Using UPET 0.3.1 with PET-OMAD-S, we search for the biaxial strain in the (100) plane at which the strain normal to the plane of SiSn (Cm) equals -1.247 % to within 0.100 %. The settings open to us are limited to -2, -1, +1 and +2 %, so only these can be considered.

At -1 %, the first calculation yields 0.656 %. We know that a crystal that is stretched in a plane usually gets thinner across it. With the current value too high, this points to +2 % as the next setting, and the run there gives -1.247 %. The result is within the tolerance of the target value, so no further runs are needed. In total the search took two runs.